**Search of crystals that contain hafnium for a crystal of given band gap**

Question: which of 11 crystals that contain hafnium reaches a band gap of 1.169 eV, within 0.050 eV? I compute candidates one by one using HSE06 in the unnamed code. I used structures that had already been relaxed with PBE+D3(BJ). Known values of the mean atomic mass for the candidates:

<table>
<tr><th>candidate</th><th>structure</th><th>mean atomic mass (u)</th></tr>
<tr><td>HfPt3S8</td><td>C2/m</td><td>85.0</td></tr>
<tr><td>HfSn2Se3S3</td><td>P3m1</td><td>83.2</td></tr>
<tr><td>Hf3SeS5</td><td>P3m1</td><td>86.1</td></tr>
<tr><td>HfPtS4</td><td>P2/m</td><td>83.6</td></tr>
<tr><td>ZrHf2VTe8</td><td>P-3m1</td><td>126.7</td></tr>
<tr><td>HfSnSe2S2</td><td>Cm</td><td>86.5</td></tr>
<tr><td>Hf3Se5S</td><td>P31m</td><td>106.9</td></tr>
<tr><td>Hf2SeS3</td><td>P3m1</td><td>88.7</td></tr>
<tr><td>Hf2TeSeS2</td><td>P3m1</td><td>104.6</td></tr>
<tr><td>HfPtSe2S2</td><td>P2/m</td><td>99.3</td></tr>
<tr><td>Hf2Se3S</td><td>P3m1</td><td>104.3</td></tr>
</table>

Guide for the choice: in earlier results for crystals that contain hafnium, crystals with a higher mean atomic mass have mostly had a smaller band gap. Starting with ZrHf2VTe8, I obtain 0.000 eV. Below the target, so the next candidate should have a lower mean atomic mass. HfPtSe2S2, at 99.3 u, gives 1.012 eV. Too low. I pick Hf2SeS3, with a lower mean atomic mass of 88.7 u, and get 1.196 eV. This crystal fits the requirement. Search complete.